## Choosing one of the crystals of two elements by its mean nearest-neighbour distance

Among 13 crystals of two elements, I searched for the one whose mean nearest-neighbour distance is 2.472 Å, with a tolerance of 0.040 Å. I calculated the mean nearest-neighbour distance for each candidate in turn using MACE-MPA-0 in MACE. For every candidate the mean atomic mass was known beforehand, as shown in the table.

```
candidate	mean atomic mass (u)
Al7Ni3 (Im-3m)	36
WO3 (P2_1/c)	58
FeGe (NiAs type)	64
WMo5 (P4/mmm)	111
LuBi2 (Cmce)	198
In2O3 (P3_121)	56
InAg (P3m1)	111
CaZn2 (P6/mmm)	57
CoRh (C2/m)	81
TiTa (Cmmm)	114
Ta3W (P4/mmm)	182
Ni2Au (C2/m)	105
La5Sn3 (P6_3/mcm)	131
```

Earlier results for crystals of two elements show that those with a higher mean atomic mass mostly have a larger mean nearest-neighbour distance. I used this to guide my choice. I started with TiTa, which gave 2.831 Å. This was too high, so I chose a crystal with a lower mean atomic mass next: FeGe, whose mean atomic mass is 64 u. It gave 2.445 Å. That meets the target of 2.472 Å within the tolerance, so this is the crystal I wanted, found after two runs.